We sought the share of Ru replaced by Ir at which the lattice parameter c of Fe2NiRu (P4/mmm) reaches 5.2514 Å, within 0.0080 Å, using PBEsol calculations in the unnamed plane-wave code. Runs are available at 0, 33.3, 66.7 and 100 % and at no other settings.

We began at 100 %, which yields 5.3670 Å. Since the first run was made at an extreme setting and the value obtained was too high, the remaining settings all lie on one side. Of these, 66.7 % is the next, and it gives 5.2485 Å. With the target of 5.2514 Å now matched within the tolerance, the search ends after two runs.